At which biaxial strain in the (0001) plane does the density of Ti2CN (R-3m) reach 5.190 g/cm³, within 0.009 g/cm³? GFN1-xTB calculations in tblite answer this. Calculations are available only at the following settings: 0, +1, +2 and +3 %.

Starting at 0 %, the value comes out as 5.314 g/cm³.

The value so far is too high. Since stretching a crystal usually lowers its density, the next run uses +1 %, which gives 5.250 g/cm³.

A linear estimate from the last two runs points to about +1.9 %. The closest setting available is +2 %, which gives 5.188 g/cm³.

The target of 5.190 g/cm³ is thus met within the tolerance, and the search stops here.